Log: screening crystals of four elements by effective electron mass

Target: an effective electron mass of 0.667 mₑ, within 0.020 mₑ, among 12 crystals of four elements. Calculations are PBEsol in GPAW, one candidate per run.

Listing the minimum direct gap of each candidate, taken from calculations done before:

| candidate | structure | minimum direct gap (eV) |
|---|---|---|
| CsNaPb2Cl6 | P4/mmm | 1.779 |
| Al7GaSb4As4 | Cm | 0.457 |
| MgCd3Sn4O8 | P3m1 | 0.939 |
| KNaBeF4 | P6_3 | 6.324 |
| ZrTi2Pb3O9 | P4/mmm | 1.589 |
| ZnIn2Te2Se2 | C2 | 0.594 |
| Sr2ZrHfO6 | I4/m | 3.904 |
| Sr2ZrHfO6 | P4/m | 3.560 |
| Li2Ga2Te3Se | Fmm2 | 0.315 |
| Ca2YInSe5 | Cmc2_1 | 1.334 |
| CaMgC2O6 | R-3 | 5.482 |
| CsBa2AsBr2 | P-6m2 | 1.058 |

From what I have seen before for crystals of four elements, the minimum direct gap and the effective electron mass tend to rise together. I pick candidates on that basis.

First run: CaMgC2O6, with an effective electron mass of 1.750 mₑ. To bring the value down I chose Al7GaSb4As4, whose minimum direct gap of 0.457 eV is smaller. Its result is 0.121 mₑ. The last two results point, along a straight line, to a minimum direct gap near 2.141 eV. I ran CsNaPb2Cl6, whose minimum direct gap is 1.779 eV, and got 0.262 mₑ. That falls short, so I went to a larger minimum direct gap with Sr2ZrHfO6 (P4/m) (3.560 eV): 0.506 mₑ. Below target. Next candidate: Sr2ZrHfO6 (I4/m), minimum direct gap 3.904 eV, which is larger. It gives 0.662 mₑ. The result for Sr2ZrHfO6 (I4/m), 0.662 mₑ, is close enough to 0.667 mₑ. That took five runs.